The aim is to find which of 11 crystals that contain tantalum has a density of 12.97 g/cm³ to within 0.40 g/cm³. Candidates are taken one at a time and calculated with PET-OMat-S in UPET 0.3.1. The mean atomic mass is known beforehand for all candidates and is given in the following table.

```
candidate    structure  mean atomic mass (u)
TaCu              R-3m                 122.2
Ta4Al8Cu3Pt       Immm                  82.8
Ta3WMo2           Amm2                 153.1
TaPt5             C2/m                 192.7
TaV2WC4           C2/m                  64.3
Ta2Cu           P4/mmm                 141.8
ScTaMo4          F-43m                 101.6
Ca2LaTaO6         I4/m                  49.6
ScTaGe2S6        Fm-3m                  56.4
Ta2Mo3CN4         P3m1                  71.8
BaSrTaAlO6       F-43m                  52.9
```

Earlier results suggest a useful rule for crystals that contain tantalum: those with a higher mean atomic mass mostly have a higher density. The search followed this rule.

1. First we calculate Ta4Al8Cu3Pt and obtain 8.78 g/cm³.
2. Since the value is too low, the next choice is TaCu, with a higher mean atomic mass of 122.2 u. Its result is 13.02 g/cm³.

This is within the tolerance of the target value, so this crystal is the one we wanted and no further candidates need to be checked.